Calculations with VASP 6.6.1 at the mBJ level were carried out candidate by candidate to find which of 10 crystals that contain rubidium has a minimum direct gap of 8.6 eV within 0.3 eV. All calculations were carried out on structures that had been relaxed beforehand using PBE.

The previously known mean atomic masses of the candidates are collected in the following table.

| candidate | structure | mean atomic mass (u) |
|---|---|---|
| CsRbMg2I6 | P-6m2 | 102.8 |
| Rb6AlTlO6 | Cm | 60.0 |
| RbZn2BO3F2 | R32 | 34.8 |
| RbHg2BO3F2 | R32 | 64.8 |
| RbCd2BO3F2 | R32 | 45.2 |
| RbMg2BO3F2 | R32 | 25.7 |
| Rb2PbO3 | Cmc2_1 | 71.0 |
| RbBiO2 | R-3m | 81.6 |
| RbClO4 | F-43m | 30.8 |
| Cs2RbGaF6 | Fm-3m | 53.5 |

In earlier results for crystals that contain rubidium, crystals with a higher mean atomic mass mostly had a smaller minimum direct gap, which guides the selection here.

1. We began with Rb6AlTlO6, whose minimum direct gap comes out as 2.9 eV.
2. The value lies below the target, and the next candidate, RbMg2BO3F2, has a lower mean atomic mass of 25.7 u. It yields 8.6 eV.

This crystal is therefore the one that was looked for, and the search ends after two runs.